# Matching a desired longitudinal speed of sound within a set of crystals of three elements

This section shows how to search a set of 11 crystals of three elements for a longitudinal speed of sound of 2.956 km/s, within 0.200 km/s. The longitudinal speed of sound of each candidate is calculated in turn with PET-MAD-S 1.6+D3(BJ) in UPET 0.3.1. We start from earlier calculations, which provide the mean nearest-neighbour distance of each candidate. The following table summarizes them.

```
candidate  structure  mean nearest-neighbour distance (Å)
ScNbF8          Amm2                                 1.95
ScInO3           R32                                 2.09
AlInS3           R32                                 2.45
Zn2Cd3Te5        R3m                                 2.72
HfSnO4       P-42_1m                                 2.06
Zn2SeS         P-4m2                                 2.36
ZnMoN2      P6_3/mmc                                 2.12
La2BrCl5          Pm                                 2.95
GeSnO4       P-42_1m                                 1.92
Al4As3P        P-43m                                 2.41
Cs5Ca2As3     I4/mmm                                 3.45
```

For crystals of three elements, earlier results suggest a simple rule: where the mean nearest-neighbour distance is larger, the longitudinal speed of sound is mostly lower. We let this rule guide the search. A first calculation is made for Zn2Cd3Te5. The result is 3.354 km/s. We are above the target, so we look for a larger mean nearest-neighbour distance. The choice falls on La2BrCl5, with 2.95 Å, which gives 3.815 km/s. Contrary to the rule of thumb, La2BrCl5 moves the result away from the target. We should keep in mind that other factors besides the mean nearest-neighbour distance play a part. Since the value is too high, the next candidate should have a larger mean nearest-neighbour distance. We take Cs5Ca2As3 (3.45 Å) and find 3.079 km/s. Its value matches the target of 2.956 km/s within the tolerance, so this crystal is the one we sought.